Which of 13 crystals that contain silicon has an effective hole mass of 2.6 mₑ, within 0.1 mₑ? The effective hole mass is calculated for one candidate at a time with PBE in SIESTA 5.4.2. The structures used here had first been relaxed with r2SCAN. Previous calculations supply the following values of band gap:

```
candidate      structure  band gap (eV)
ZrSiC2            P6_3mc            0.8
Ca2TiSiO6          Fm-3m            2.5
Si2SnPbO8             Pm            0.7
Si5SnC6               C2            1.4
ScInSi2O7             C2            3.6
Ba3Si6N2O12          P-3            4.9
MgCdSiGeO6            R3            2.7
Si4GeSn2PbO16         Cm            1.4
ZrSiO4          P2_12_12            3.0
LuInSi2O7             C2            3.6
Si2GeSnO8           Pmmm            2.2
Hf2Si2SO7             Cm            3.4
Si14GeSn              Cm            0.3
```

Previous work on crystals that contain silicon shows that their band gaps and effective hole masses mostly increase together, which guides the selection.

1. First comes ZrSiC2, whose effective hole mass is 0.7 mₑ.
2. The last value is too low. A larger band gap points to ScInSi2O7, at 3.6 eV, which gives 2.6 mₑ.

The search stops here, since this crystal meets the requirement. It took two runs.